Target: an elastic constant C11 of 249 GPa ± 10 GPa, sought among 13 crystals that contain titanium. Each candidate is a separate PET-MAD-S 1.6 calculation in UPET 0.3.1. The candidates and their formation energies, as obtained in earlier calculations, are as follows:

| candidate | structure | formation energy (eV/atom) |
|---|---|---|
| TiNbSi | P3m1 | -0.120 |
| ScTiCN | R3m | -1.502 |
| TiZnI6 | R-3 | -0.843 |
| HfTiAl4 | F-43m | -0.439 |
| TiTa2CN2 | P-6m2 | -1.160 |
| TiAgPdSi | F-43m | -0.236 |
| TiTa2NbN4 | R3m | -1.299 |
| Ti4CN2 | I-4m2 | -1.553 |
| HfTi2MoN4 | P3m1 | -1.507 |
| TiTa2Nb3N6 | P3m1 | -1.448 |
| Ti3W3Sb2 | R32 | -0.176 |
| Ti3Al2Mo3C4 | P-3m1 | -0.574 |
| Ti4PdPt3Sn4 | P-43m | -0.849 |

Earlier results for crystals that contain titanium show that those with a higher formation energy mostly have a lower elastic constant C11, and this guided the choice of candidates.

First candidate: TiTa2CN2, 500 GPa. To bring the value down, a candidate with a higher formation energy is needed. TiAgPdSi, whose formation energy is -0.236 eV/atom, gives 158 GPa. On a linear estimate the target corresponds to a formation energy of about -0.482 eV/atom. Among those left, HfTiAl4 lies closest with -0.439 eV/atom. Its result is 245 GPa. This crystal is therefore the one sought, and the search ends here.